The question addressed here is which pressure gives CaF2 (fluorite) a band gap of 7.35 eV, with a tolerance of 0.02 eV. The answer is obtained from PBEsol calculations in GPAW 26.7.0. Runs can be carried out at 0, 2, 4 and 8 GPa only.

The first run, at 0 GPa, gives 7.21 eV. With the first run placed at the limit of the range and its value below the target, the choice of direction is fixed. The workflow proceeds to 2 GPa, for which the result is 7.34 eV. The result matches the target within the tolerance, and the workflow stops after two runs.